The aim here is to find the pressure at which CsLuMn2O6 (P-6m2) has a volume per atom of 13.124 Å³, give or take 0.040 Å³, using calculations with PBE in VASP. Any answer has to come from a short list, since runs are available at 0, 1.5, 3 and 6 GPa and nowhere in between.

At 3 GPa, the starting point, the result is 12.685 Å³. Because pressure lowers the volume per atom, a value that is too low points towards 0 GPa. Running that setting yields 13.123 Å³. That lies within the tolerance, and no further runs are needed.